Crystals of space group C2/m: screening for a given band gap

Among 12 crystals of space group C2/m, I wanted one with a band gap of 2.06 eV, to within 0.08 eV. The band gap was calculated with PBE+D3(BJ) in Quantum ESPRESSO for one candidate at a time.

The table below lists the mean atomic mass of each candidate, which was already known.

```
candidate  mean atomic mass (u)
AlB3N4                       14
MgCdS10                      38
InSb2S4Cl                    65
MgZnS10                      34
LaCI                         93
InBiSe3                     112
Li2As3                       48
MgHgS10                      45
ZnSe3N                       63
GaCuBr4                      75
HgAsSe3                     102
ZnPS3                        39
```

Among crystals of space group C2/m, a higher mean atomic mass has mostly gone with a smaller band gap in earlier results, so I let that guide which candidate to try.

The search starts at MgHgS10, whose band gap is 0.16 eV.

Below the target, so I went to a lower mean atomic mass. AlB3N4 (14 u) gives 2.03 eV.

This crystal fits the target within the tolerance, and I stopped the search after two runs.